Among 12 crystals that contain copper, one with a formation energy of -0.328 eV/atom (within 0.050 eV/atom) is sought. Candidates are calculated one after the other with PBE in GPAW.

Values of mean atomic mass are known in advance for all candidates and are shown below.

| candidate | mean atomic mass (u) |
|---|---|
| Cu5Ir (R-3m) | 85.0 |
| CoCu2 (I4/mmm) | 62.0 |
| Cu5AuCl6 (R3) | 60.6 |
| CoCuPt2 (P-6m2) | 128.2 |
| YCu4Au (F-43m) | 90.0 |
| Li2TiCu2S4 (Cm) | 35.2 |
| InCuSnBi (P3m1) | 126.5 |
| Ta2Cu (P4/mmm) | 141.8 |
| Cr2CuO4 (spinel) | 33.1 |
| Al3CoCuRu (Amm2) | 50.7 |
| Ni3Cu2AgBi2 (Pmm2) | 103.6 |
| Al2Cu (antifluorite) | 39.2 |

Previous results on crystals that contain copper were used as a guide. For these, a higher mean atomic mass has mostly been accompanied by a higher formation energy. The first candidate is CoCu2, for which a formation energy of 0.126 eV/atom is obtained. To bring the result down, Cr2CuO4 was tried, having a lower mean atomic mass of 33.1 u. It gives -1.595 eV/atom. Taking the last two results as a straight line, the target corresponds to a mean atomic mass of roughly 54.4 u. Al3CoCuRu (50.7 u) is the nearest remaining candidate, and -0.503 eV/atom is obtained for it. The linear estimate based on the last two points gives a mean atomic mass of about 53.5 u. Among the candidates not yet calculated, Cu5AuCl6 is closest at 60.6 u. It gives -0.324 eV/atom. This is therefore the crystal that was being looked for, with the target of -0.328 eV/atom met within tolerance.